### Which of the crystals of three elements has the wanted volume per atom

Which of 12 crystals of three elements has a volume per atom of 10.1 Å³, within 0.6 Å³? The volume per atom is calculated with WC in GPAW 26.7.0, one candidate at a time.

Each candidate comes with a known mean atomic mass:

```
candidate	structure	mean atomic mass (u)
Rb3BrO	Pm-3m	70.46
MnAlCo2	Heusler	49.95
CaCu2Ge2	I4/mmm	62.49
GeSnO3	cubic perovskite	47.87
Mg2SeS	P-4m2	39.91
AlCo3C	Pm-3m	43.16
GePbP2	I-42d	85.44
ZnSnO3	R-3	46.42
Al3InN4	Pmmm	31.47
NiCu2Ag	F-43m	73.41
LaYO3	P-6m2	55.16
Ga3As2P	I-4m2	65.00
```

Earlier results for crystals of three elements show a pattern. Those with a higher mean atomic mass mostly have a larger volume per atom. That helps steer the search.

The first calculation is for GeSnO3. It yields 12.8 Å³. The result is too high. The next pick is AlCo3C, with a lower mean atomic mass of 43.16 u. It returns 10.1 Å³. This crystal is the one the search was looking for.